# A crystal with a target minimum direct gap from a set of crystals that contain arsenic

The aim is to find which of 16 crystals that contain arsenic has a minimum direct gap of 2.494 eV, within 0.080 eV. The minimum direct gap is calculated with PBE in CP2K, one candidate at a time. Structural relaxation preceded these calculations and was done with PBEsol.

The mean atomic mass of each candidate is already known:

\begin{tabular}{lr}
\hline
candidate & mean atomic mass (u) \\
\hline
Al4GaInAs6 (P3m1) & 62 \\
Ga2InAs2P (I-4m2) & 73 \\
Ga2AsP (P3m1) & 61 \\
RbYCdAs2 (Cmc2\_1) & 87 \\
LiAsO3 (R-3c) & 26 \\
Li5AsO (F-43m) & 18 \\
AlIn5As2P4 (Cm) & 73 \\
AlGa5As2P4 (Cm) & 54 \\
SrZnCdAs2 (P3m1) & 83 \\
GaIn4AsP4 (Cm) & 73 \\
AlAsO4 (P3\_121) & 28 \\
Al2GaAs2P (P3m1) & 51 \\
CaZn2As2 (P-3m1) & 64 \\
CdAs2O6 (P-31m) & 40 \\
Al4SbAs3 (Cm) & 57 \\
InAsO4 (P3\_121) & 42 \\
\hline
\end{tabular}

For crystals that contain arsenic, earlier results show that a higher mean atomic mass mostly goes with a smaller minimum direct gap, and the choice of candidates follows this.

1. The search begins with CaZn2As2, at 0.486 eV.
2. This is too low, so a crystal with a lower mean atomic mass is next: LiAsO3, at 26 u. It gives 2.466 eV.

This crystal satisfies the target within tolerance and is the one sought.